This section records a search among 8 crystals that contain copper for one with a density of 7.86 g/cm³, with a tolerance of 0.20 g/cm³. Candidates are calculated one after another with r2SCAN using VASP. For every candidate, the mean atomic mass is known in advance:

```
candidate,structure,mean atomic mass (u)
CuAg5As2S8,C2,63.1
Co2Cu3IrWMo,Pm,97.6
CuAgPdSn,Pm,99.1
CuAu3Sn2Sb2,P2/m,141.9
GaCuSe2,R-3m,72.8
Cu2AgBi,F-43m,111.0
V2Cu3Sb4,P6_3/mmc,86.6
MgCuBi,half-Heusler,98.9
```

Previous work on crystals that contain copper shows that a higher mean atomic mass usually goes with a higher density. Within crystals that contain copper, this serves as a guide when choosing which candidate to calculate.

The search starts with CuAu3Sn2Sb2, which gives 10.54 g/cm³.

Since the result exceeds the target, Cu2AgBi is chosen next for its lower mean atomic mass of 111.0 u. Its value is 10.35 g/cm³.

This is too high, so the next candidate has a lower mean atomic mass: V2Cu3Sb4, with 86.6 u. It gives 7.83 g/cm³.

This is the crystal sought, as its value is close enough to 7.86 g/cm³.